Effective hole mass across crystals that contain zirconium: locating a match

Task: among 11 crystals that contain zirconium, find one with an effective hole mass of 0.94 mₑ, within 0.02 mₑ. The effective hole mass is calculated one candidate at a time with r2SCAN in VASP 6.6.1. The crystal structures were relaxed beforehand with PBE+D3(BJ). Below, the band gap of each candidate, taken from earlier calculations.

```
candidate,band gap (eV)
ZrTiN2Cl2 (P2/m),1.274
Zr4Se3S5 (P3m1),0.306
ZrSnS4 (P3m1),1.187
ZrPtS4 (P2/m),0.772
ZrNCl (R-3m),2.052
ZrHf2Se3S3 (Cm),0.750
Zr2Hf2Se3S5 (Cm),0.721
Zr2SeS3 (P3m1),0.767
ZrPtSe2S2 (Pm),0.491
Zr2Hf2Se5S3 (P3m1),0.448
Zr4HfSe5S5 (P3m1),0.418
```

The choice rests on earlier results for crystals that contain zirconium. There, the effective hole mass is mostly larger where the band gap is larger.

Starting with Zr4HfSe5S5 gives 0.29 mₑ.

To bring the value up, the next candidate has a larger band gap: ZrTiN2Cl2 (1.274 eV). It returns 0.89 mₑ.

Below target, so ZrNCl is chosen for its larger band gap of 2.052 eV. It yields 0.95 mₑ.

With this result, the crystal sought is identified.